At which biaxial strain in the (001) plane does the mean nearest-neighbour distance of Ti2N (rutile) reach 2.0779 Å, within 0.0060 Å? GFN1-xTB calculations in tblite 0.8.0 are used to find out. Runs are available only at 0, +1.2, +2.4 and +3.6 %.

At 0 %, the starting point, the result is 2.0136 Å. Because stretching a crystal usually moves its atoms apart, a value that is too low calls for a move toward +1.2 %. That run gives 2.0388 Å.

The last two results, joined by a straight line, point to about +3.1 %. We run the nearest available setting, +3.6 %, and obtain 2.0949 Å. A linear estimate from the last two runs puts the target near +2.9 %. The closest setting available is +2.4 %, and it yields 2.0659 Å. The search ends without a match. Results for +2.4 % and +3.6 %, adjacent settings, lie on either side of 2.0779 Å, both outside the tolerance. The nearest is +2.4 % at 2.0659 Å. Interpolating linearly gives about +2.9 %.